Using PBEsol in VASP, we look for the share of Hf replaced by Zr at which Hf3N4 (I-43d) reaches a density of 9.156 g/cm³, allowing 0.200 g/cm³ either way. Runs can only be done at the following settings: 0, 16.7, 66.7, 83.3 and 100 %.

The first run, at 16.7 %, gives 8.570 g/cm³. The value is too low, but one run does not show the direction. We try 83.3 % next and get 5.715 g/cm³.

Drawing a straight line through the last two results puts the target near 3 %. We run the closest setting, 0 %, and get 9.288 g/cm³. With that, the result is inside the tolerance and no further runs are needed.